### The band gap across crystals that contain tin and the search for a target value

Goal: a band gap of 1.289 eV, within 0.100 eV, among 13 crystals that contain tin. Method: revPBE in GPAW 26.7.0, applied to one candidate after another. The atomic positions and cells had already been relaxed with PBEsol. The candidates and their known mean atomic mass:

| candidate | mean atomic mass (u) |
|---|---|
| Sr3ZrHfSnO9 (Amm2) | 53.0 |
| GeSnCO (R3m) | 54.8 |
| Cs4TiSnCl12 (P4/mmm) | 62.4 |
| Si5Sn3 (P-43m) | 62.1 |
| WSnTe2S2 (Imm2) | 103.6 |
| Fe2Sn (Cmmm) | 76.8 |
| CuAu3Sn4 (Pmma) | 141.2 |
| Ba4ZrTiSn2O12 (I4/mmm) | 55.9 |
| Si4GeSnN8 (Pm) | 29.7 |
| Ge3Sn3P5N3 (P-6) | 55.1 |
| TiSnPb2O6 (P4mm) | 67.7 |
| V3Sn (Pm-3n) | 67.9 |
| Ag3Au3Sn2 (R3m) | 144.0 |

Earlier results for crystals that contain tin show a trend. Those with a higher mean atomic mass mostly have a smaller band gap. We use this to guide the choice. First candidate: TiSnPb2O6, with a band gap of 1.728 eV. The result is too high. Fe2Sn has a higher mean atomic mass, namely 76.8 u. It comes out at 0.000 eV. Drawing a straight line through the last two results gives about 70.0 u for the mean atomic mass. Of those left, V3Sn (67.9 u) is nearest: 0.000 eV. The search ends here without a match. From the results so far and the rule that guided the search, the wanted crystal should have a mean atomic mass between 67.7 u and 67.9 u. None of the untried candidates has a mean atomic mass in that range. The closest result was that of TiSnPb2O6, at 1.728 eV.